The biaxial strain in the (001) plane at which the density of SiGe2Sn (I-42d) reaches 5.109 g/cm³, within 0.009 g/cm³, was determined from PBEsol calculations performed with GPAW 26.7.0. Only the settings -3, -2, -1 and 0 % could be sampled in the calculations.

A first run at −2 % gave 5.047 g/cm³. The value obtained so far was too low. Since stretching a crystal usually lowers its density, the search moved to −3 %, which gave 5.110 g/cm³. This is within the tolerance, and the search was therefore ended.